We look for a crystal with a minimum direct gap of 3.777 eV, within 0.100 eV, among 10 crystals that contain lead, calculating one candidate after another with GLLB-SC in GPAW 26.7.0. Before any of these values were calculated, the structures were relaxed using PBE.

Each candidate comes with a known mean atomic mass, listed here:

| candidate | structure | mean atomic mass (u) |
|---|---|---|
| SnPb2O4 | P4_2/mbc | 85.30 |
| PbTe | rock salt | 167.40 |
| Ga2PbO4 | Cc | 58.66 |
| Pb2TeSe | P3m1 | 155.24 |
| Zr2TiPb3O9 | Cm | 66.39 |
| KPbCO3F | P-6m2 | 46.47 |
| SiPbO3 | cubic perovskite | 56.66 |
| Cu2PbO2 | C2/c | 73.26 |
| Zn3Pb3TeSe3S2 | P31m | 103.86 |
| Si5PbN8 | Pm | 32.83 |

For crystals that contain lead, past results indicate that the mean atomic mass and the minimum direct gap tend to move in opposite directions. A higher mean atomic mass therefore points to a smaller minimum direct gap, which informs the next choice. For PbTe, the first crystal calculated, the minimum direct gap is 1.567 eV. Too low, so we turn to a lower mean atomic mass, choosing Zn3Pb3TeSe3S2 (103.86 u), which gives 2.152 eV. That is too low, so the next candidate should have a lower mean atomic mass: Ga2PbO4, with 58.66 u. It gives 5.754 eV. A straight line through the last two results puts the target at a mean atomic mass of about 83.47 u. The nearest of the remaining candidates is SnPb2O4, at 85.30 u, and it gives 3.800 eV. With that result, the search has found its crystal, after four runs.